**Searching crystals that contain gallium for a wanted minimum direct gap**

Using GPAW 26.7.0 with HSE06@PBE, candidates from 16 crystals that contain gallium are calculated one by one until the minimum direct gap matches 1.284 eV within 0.100 eV. Before these calculations, the structures had been relaxed with another method, PBE. For every candidate, the mean atomic mass is already available:

```
candidate            mean atomic mass (u)
Y5GaN6 (P3m1)                        49.9
GaN (zinc blende)                    41.9
GaIn2BiSe6 (R3)                      98.2
AlGaB2N4 (P3m1)                      21.8
GaAlN2 (P-4m2)                       31.2
Ga5SbP4 (Imm2)                       59.4
YGaN2 (R-3m)                         46.7
Al3Ga3In2N8 (Pm)                     39.5
GaP (wurtzite)                       50.3
AlGa3InAs5 (Cm)                      72.6
GaN (wurtzite)                       41.9
Al2Ga3Sb2As3 (Imm2)                  73.1
Ga2InN3 (Imm2)                       49.4
Al2Ga3InN6 (P-4m2)                   38.5
NbGaSn2O6 (P4/mmm)                   49.6
GaInN2 (I-42d)                       53.1
```

In earlier results for crystals that contain gallium, crystals with a higher mean atomic mass mostly show a smaller minimum direct gap. That is the rule used here to select candidates.

The first candidate is Y5GaN6, with a minimum direct gap of 1.765 eV. Since the result is too high, we pick a crystal with a higher mean atomic mass, namely Ga5SbP4 (59.4 u), and get 1.255 eV. Here the search ends, since this is the crystal we wanted.